**Screening of crystals that contain tin for a specified maximum zone-centre phonon frequency without LO shift**

Which of 10 crystals that contain tin has a maximum zone-centre phonon frequency without LO shift of 171.65 cm⁻¹, within 10.00 cm⁻¹? Candidates are calculated one by one, using LDA in CP2K. The following table gives the known mean atomic mass for every candidate.

```
candidate  structure  mean atomic mass (u)
Si7Sn           Pmm2                    39
SiGeSn2        P-4m2                    85
SnPbTeS          R3m                   121
CdSnTeSe          Pm                   109
TiSnSe2S2       P2/m                    65
SnS2       CdI2 type                    61
GeSnO4          Cmmm                    43
Si7Sn             Pm                    39
SiSnPb          C2/m                   118
Sn3Se2S         Immm                    91
```

For crystals that contain tin, previous results indicate that the maximum zone-centre phonon frequency without LO shift is mostly lower where the mean atomic mass is higher. The choice of the next candidate follows this trend.

The first candidate is TiSnSe2S2, with a maximum zone-centre phonon frequency without LO shift of 332.22 cm⁻¹. The value exceeds the target. We therefore moved to Sn3Se2S, whose mean atomic mass is higher at 91 u, and obtained 174.74 cm⁻¹. This crystal meets the requirement, and no further candidates need checking.